Finding the pressure that gives Zr2HfCN2 (P3m1) a wanted volume per atom

The question here is which pressure gives Zr2HfCN2 (P3m1) a volume per atom of 12.22 Å³, within 0.02 Å³. We calculate the volume per atom with MACE-MPA-0, using MACE. We can only run the calculations at 0, 2, 4, 6 and 8 GPa.

We begin with a run at 0 GPa, which gives 12.28 Å³.

The current value is too high, and pressure lowers the volume per atom. The next setting is therefore 4 GPa. It returns 12.10 Å³.

A linear estimate from the last two points puts the target at about 1.3 GPa. The closest setting available is 2 GPa, and it yields 12.19 Å³.

Settings 0 GPa and 2 GPa sit next to each other, and their results enclose 12.22 Å³. Neither one is close enough, so the search ends without a match. The nearest result comes from 2 GPa (12.19 Å³). Interpolating linearly between them gives about 1.3 GPa.

To keep track of the steps, the table below sets out every run in the order in which it happens.

| pressure (GPa) | volume per atom (Å³) |
|---|---|
| 0 | 12.28 |
| 4 | 12.10 |
| 2 | 12.19 |